# The share of Mg replaced by Zn at which Mg2GeO4 (spinel) reaches a chosen lattice parameter a

At which share of Mg replaced by Zn does Mg2GeO4 (spinel) have a lattice parameter a of 8.3484 Å, within 0.0030 Å? To find out, we run vdW-DF-C09 calculations in SIESTA at several settings. Here the available settings are 0, 25, 50, 75 and 100 %, and results exist for no others.

We begin at 100 % and obtain 8.3755 Å.

We started at one end of the available settings, and the value there is too high. Only the settings on the opposite side can help, so the next run uses 50 % and yields 8.3482 Å.

This meets the target of 8.3484 Å within the tolerance, which ends the search.

By interpolation between the runs, the exact target of 8.3484 Å corresponds to about 50.4 %.